The task is to find the strain along [0001] under uniaxial stress at which the density of YbPt5 (P6/mmm) reaches 18.03 g/cm³, within 0.01 g/cm³. We answer it with PBEsol calculations in VASP. Here the available settings are 0, +0.8, +1.6 and +2.4 %, and results exist for no others.

A first calculation at 0 % yields 18.09 g/cm³. The result up to now is too high. It is known that stretching a crystal usually lowers its density, so the setting should be changed in that sense, and we therefore try +0.8 %, obtaining 18.03 g/cm³. With this result inside the tolerance, the search is finished.